PdTe (NiAs type): thickness of a film with (10-10) faces required for a target work function

The thickness of a film with (10-10) faces is sought at which PdTe (NiAs type) has a work function of 4.672 eV, within 0.008 eV, using calculations with SOGGA in VASP. Runs could be performed at 3.6, 7.2, 10.8 and 14.4 Å and at no other settings.

A first calculation at 14.4 Å gives 4.714 eV. The value from the first run, made at an extreme setting, exceeds the target. With the search thus confined to one side, 7.2 Å follows and gives 4.630 eV. The target lies between the results at 7.2 Å and 14.4 Å, so the next run is at 10.8 Å, between them. It gives 4.676 eV. The search thus ends after three runs, the target of 4.672 eV being met within the tolerance.

The following table gives all runs in the order of their execution.

| thickness (Å) | work function (eV) |
|---|---|
| 14.4 | 4.714 |
| 7.2 | 4.630 |
| 10.8 | 4.676 |